Setting strain along [100] under uniaxial stress to reach a chosen minimum direct gap in CuBiSCl2 (Cmcm)

For CuBiSCl2 (Cmcm), the question is which strain along [100] under uniaxial stress yields a minimum direct gap of 0.61 eV, within 0.01 eV. The answer is sought through LDA calculations performed with CP2K. Results can be obtained at -2, -1, 0, +1 and +2 %. Intermediate or additional settings are not available.

The first run, at 0 %, gives 0.49 eV.

The first value lies below the target. To determine which way to proceed, a second calculation is made at +2 %, giving 0.39 eV.

On a linear estimate from the last two runs, about -2.4 % is required. The run at -2 %, closest to this, gives 0.61 eV.

This meets the target within the tolerance. The search concludes after three runs.